### Determination of the biaxial strain in the (001) plane at which HfTi3O8 (C222) attains a target volume per atom

For HfTi3O8 (C222), the biaxial strain in the (001) plane giving a volume per atom of 11.99 Å³, with a tolerance of 0.02 Å³, was searched for. The calculations were carried out at the PET-OMat-S level using UPET 0.3.1. For this search, computations are limited to the settings -3, -2, -1 and 0 %.

The search was started at 0 %. The result was 12.34 Å³. A value that is too high has been obtained up to this point. Since stretching a crystal usually gives it more volume, the setting −1 % is selected next, and the result is 12.23 Å³.

According to a straight line through the last two runs, the target lies at about −3.2 %. The closest setting available, −3 %, gave 12.00 Å³. The target of 11.99 Å³ is thus met within the tolerance, and the search is ended after three runs.